There are 15 crystals of three elements to choose from. The target is a bulk modulus of 154 GPa, with a tolerance of 7 GPa. The candidates are calculated one after another with PET-OMat-S in UPET.

For each candidate, the mean nearest-neighbour distance is already known from earlier work. The table shows these values.

| candidate | structure | mean nearest-neighbour distance (Å) |
|---|---|---|
| TiNbS4 | P2_1/c | 2.4072 |
| ZrHf2N4 | Pm | 2.0549 |
| AlIn2Sb3 | Imm2 | 2.7567 |
| PdPtTe2 | P-3m1 | 2.8198 |
| CrWB8 | C2/m | 1.8397 |
| CaAgPt4 | Cmmm | 2.7132 |
| La2CuAg | P4/mmm | 3.2065 |
| MgNi3O4 | Pm-3n | 1.9581 |
| Ti3Al8Mo | Imm2 | 2.7129 |
| HfAu2S3 | Cc | 2.3412 |
| Si2PbN4 | P2_1/m | 1.7927 |
| FeNiSi4 | R-3m | 2.3158 |
| Ni3Pt3Si2 | Pmmm | 2.5883 |
| Si7Ge3C2 | Cm | 2.1090 |
| Ti2MnFe | P4/mmm | 2.5698 |

Among crystals of three elements, a larger mean nearest-neighbour distance mostly goes with a lower bulk modulus. This is known from earlier results. It helps us choose the next candidate.

The first crystal to be calculated is PdPtTe2. It gives 97 GPa. Since the value is too low, the search moves to a smaller mean nearest-neighbour distance. The next candidate is TiNbS4, with 2.4072 Å. It gives 68 GPa. With TiNbS4, the search moved in the wrong direction. This goes against the rule of thumb. Other things besides the mean nearest-neighbour distance must matter. The next step follows. Since the value is too low, the search moves to a smaller mean nearest-neighbour distance. The next candidate is CrWB8, with 1.8397 Å. It gives 263 GPa. From the last two results, a straight line points to a mean nearest-neighbour distance near 2.1569 Å. Among those left, Si7Ge3C2 has the closest value, 2.1090 Å. The calculation gives 97 GPa. Following a linear estimate, the target should lie at a mean nearest-neighbour distance of about 2.0165 Å. No remaining crystal is closer to this than ZrHf2N4, at 2.0549 Å. Its result is 128 GPa. This is too low. The next choice is MgNi3O4, which has a smaller mean nearest-neighbour distance of 1.9581 Å. Its result is 158 GPa. The result lies within the tolerance. This crystal is the answer, found after six runs.